Which of 12 crystals of space group Imm2 that contain phosphorus has a band gap of 1.204 eV, within 0.060 eV? This was determined by calculating the band gap of one candidate at a time in Quantum ESPRESSO with PBE.

For each candidate, the mean atomic mass is already available:

```
candidate    mean atomic mass (u)
In5Sb2As2P                  99.84
In3SbPN                     85.20
Ga3AsP2                     57.67
GaIn6As6P                   88.51
GaIn2Sb2P                   95.64
Al5SbP4                     38.06
Al5AsP4                     33.37
Al2Ga3As3P2                 54.98
Ga5Sb2As2P                  77.30
Ga5AsP4                     54.74
AlGa2AsP2                   50.55
In5AsP4                     77.29
```

Earlier results for crystals of space group Imm2 that contain phosphorus indicate that those with a higher mean atomic mass mostly have a smaller band gap, and the choice was guided by this.

A first calculation for In5Sb2As2P yields 0.000 eV.

This is too low, so a crystal with a lower mean atomic mass is taken next: Al2Ga3As3P2, with a mean atomic mass of 54.98 u. It gives 1.225 eV.

Al2Ga3As3P2 meets the target with 1.225 eV, after two runs.